### Finding the share of In replaced by Al that gives InAs (zinc blende) the heat capacity at 300 K I want

The aim is to locate the share of In replaced by Al for which the heat capacity at 300 K of InAs (zinc blende) comes to 23.59 J/(K·mol of atoms) within 0.08 J/(K·mol of atoms), using PBEsol in VASP. The calculations can only be done at 0, 25, 50, 75 and 100 %, not at values in between.

At 50 %, the first result is 23.04 J/(K·mol of atoms). This falls short of the target, but one point alone does not tell the direction, so the next run is at 0 %. It gives 23.85 J/(K·mol of atoms). A straight line through the last two runs reaches the target at about 16 %. The nearest available setting is 25 %, which gives 23.45 J/(K·mol of atoms). Since 0 % and 25 % are neighbours and their results fall on either side of 23.59 J/(K·mol of atoms), there is no setting left between them to try. Neither is within the tolerance, so the best we can report is 25 % with 23.45 J/(K·mol of atoms), along with a linear estimate of about 16 % for where the target would be reached.

To keep track of everything, I have put all the runs in one table, in the order they were done.

```
share replaced (%)	isobaric heat capacity at 300 K (J/(K·mol of atoms))
50	23.04
0	23.85
25	23.45
```